For Ni2PdPtSi4 (Pm), we search for the share of Si replaced by Ge that yields a lattice parameter a of 5.350 Å, allowing a deviation of 0.008 Å. Each trial is a calculation with PBEsol in VASP 6.6.1. The settings available for the runs are limited to 0, 25, 50, 75 and 100 %.

A first calculation at 50 % returns 5.418 Å. Because the value exceeds the target and one point alone does not reveal the trend, we add a run at 0 %, which yields 5.347 Å. Since this is within the tolerance, no further runs are needed, and the search ends after two runs.